Which of 14 films that contain silicon has a density of states at the Fermi level of 0.30 states/eV per atom, to within 0.02 states/eV per atom? Each candidate is calculated in turn with PBE in the unnamed plane-wave code.

Each candidate's mean nearest-neighbour distance is already known from earlier work and is given in the table below.

```
candidate           crystal structure                     film  mean nearest-neighbour distance (Å)
WSiGe(110)                       I4mm                   11.6 Å                                 2.57
Ni2PtRuSi2Ge2(010)                  –  12 Å, Ru at the surface                                 2.35
PtW3Si3Ge2(110)                     –  14 Å, Pt at the surface                                 2.61
Si9Pb(11-20)                      R3m                    7.9 Å                                 2.38
Ni2SiGe(001)                   P2_1/m                   11.5 Å                                 2.31
NiPtSi2(010)                   Pmn2_1                   10.8 Å                                 2.35
CaZrSi2(010)                     Amm2                   10.2 Å                                 2.64
TiSi2(010)                       Immm                    8.5 Å                                 2.61
W3Si3Ge2Sn(110)                     –  14 Å, Sn at the surface                                 2.61
NiPtSiGe(010)                  Pmc2_1                   17.9 Å                                 2.38
Ni2PdPtSi2Ge2(010)                  –  12 Å, Pd at the surface                                 2.38
CaMgZr2Si4(010)                     –   8 Å, Mg at the surface                                 2.61
Si2GeC(11-20)                     R3m                    6.9 Å                                 2.01
TiW3Si3Ge2(110)                     –  14 Å, Ti at the surface                                 2.60
```

For films that contain silicon, previous results suggest that the density of states at the Fermi level is mostly higher when the mean nearest-neighbour distance is larger, and the candidates are chosen with this in mind.

The search starts with TiSi2(010), which gives 0.35 states/eV per atom.

The value is above the target. The next candidate has a smaller mean nearest-neighbour distance: WSiGe(110), at 2.57 Å, which gives 0.70 states/eV per atom.

For WSiGe(110) the result moves away from the target, which shows that the mean nearest-neighbour distance does not decide everything. As the result is too high, the search moves to a smaller mean nearest-neighbour distance, choosing Ni2SiGe(001) (2.31 Å). This gives 0.43 states/eV per atom.

The result exceeds the target, so a crystal with a smaller mean nearest-neighbour distance is needed. Si2GeC(11-20), with 2.01 Å, gives 0.29 states/eV per atom.

This is the crystal being sought, so the search ends here.